To find the thickness of a film with (110) faces that brings the band gap of CuCl (zinc blende) to 1.432 eV within 0.006 eV, runs with PBEsol in GPAW are made at several settings. Runs could be performed at 3.8, 5.6, 7.5 and 9.4 Å and at no other settings.

To begin with, a run at 3.8 Å gives 1.449 eV. With the first run placed at the extreme end of the range and its result too high, the search could only move in one direction. 7.5 Å was therefore tried next, giving 1.413 eV. The runs at 3.8 Å and 7.5 Å lie on either side of the target. At 5.6 Å, between them, the value is 1.434 eV. That result is within the tolerance, and no further runs were needed.